**Si5Ge7 (P3m1): adjusting biaxial strain in the (10-10) plane to reach a given density**

The aim is to find the biaxial strain in the (10-10) plane at which Si5Ge7 (P3m1) has a density of 3.82 g/cm³ to within 0.02 g/cm³, using PBE in GPAW. Only -3, -1.5, 0, +1.5 and +3 % can be used as settings for the runs.

Starting at −1.5 %, we obtain 4.11 g/cm³. So far the result is too high, and stretching a crystal usually lowers its density. That points to +1.5 %, which gives 3.93 g/cm³. A straight line through the last two runs reaches the target at about +3.3 %. The nearest available setting is +3 %, which gives 3.83 g/cm³. That falls within the tolerance, which ends the search after three runs.